Aim: find the share of Ge replaced by Si at which Co3NiGe2 (Pm) has a maximum zone-centre vibration frequency of 384.1 cm⁻¹, within 2.0 cm⁻¹, using MACE-MPA-0 in MACE. The only available settings are 25, 50, 75 and 100 %.

A first run at 50 % yields 355.8 cm⁻¹.

Too low. One run gives no direction, so the second is at 25 %, giving 341.7 cm⁻¹.

Since the last step led away from the target, 75 % on the other side is tried next and gives 367.0 cm⁻¹.

Still short of the target, the search goes further to 100 %: 384.1 cm⁻¹.

With this result inside the tolerance, the search is complete.